The density of states near the Fermi level of SrAl2PbO6 (P4/mmm) should reach 0.42 states/eV per atom, within 0.01 states/eV per atom. The pressure needed for this is found from PBEsol calculations in VASP 6.6.1. Calculations are available only at the following settings: 0, 4, 8, 12 and 16 GPa.

The first run, at 0 GPa, gives 0.57 states/eV per atom. A value that is too high at an extreme setting leaves one direction open. The search moves to 8 GPa, which gives 0.49 states/eV per atom. Drawing a straight line through the last two results puts the target near 15.0 GPa. At 16 GPa, the nearest setting, the value is 0.42 states/eV per atom. The target of 0.42 states/eV per atom is thus met within the tolerance, and the search stops here.